**Search over strain along [1-100] under uniaxial stress for a target volume per atom in Ta2NbN3 (P-6m2)**

This record follows a search for the strain along [1-100] under uniaxial stress that brings the volume per atom of Ta2NbN3 (P-6m2) to 10.948 Å³, within 0.010 Å³. All runs used PBE in VASP. Calculations are available only at the following settings: -1.6, -0.8, 0, +0.8 and +1.6 %.

The first run, at -1.6 %, gives 10.841 Å³. We know that stretching a crystal usually gives it more volume. With the value too low, the next run uses -0.8 % and gives 10.892 Å³. The last two runs, joined by a straight line, point to about +0.08 %. The nearest available setting is 0 %. It gives 10.942 Å³. That is close enough to the target of 10.948 Å³, and the search ends after three runs.